### Choosing the biaxial strain in the (001) plane that gives Si2Ge4SnPb (I-4) a target in-plane stress

Suppose we need Si2Ge4SnPb (I-4) with an in-plane stress of 1.99 GPa, within 0.20 GPa. Which biaxial strain in the (001) plane achieves this? Calculations with r2SCAN in VASP will tell. Calculations are available only at the following settings: -2, -1, +1 and +2 %.

Starting at -2 %, the calculation yields -2.43 GPa. Physics tells us that more stretching needs more tensile stress. With the current value too low, the search moves to +1 %, which gives 1.17 GPa. Next, a straight line through the two latest points suggests about +1.7 %. The nearest available choice, +2 %, yields 2.07 GPa. Here the result meets the target within the tolerance, and the search is complete after three runs.